**Finding the pressure that gives Y3CF5 (P-62m) a target density**

This search asks at which pressure the density of Y3CF5 (P-62m) reaches 5.115 g/cm³, within 0.020 g/cm³. PET-OMAD-S calculations in UPET answer it. The data set contains runs at 0, 2, 4 and 6 GPa only.

A first run at 0 GPa returns 4.858 g/cm³.
Because the value is too low and pressure raises the density, the search chooses 4 GPa next. That run returns 5.116 g/cm³.
This value falls within the tolerance of the target, so the search ends here after two runs.
Interpolated between the runs, exactly 5.115 g/cm³ corresponds to about 3.98 GPa.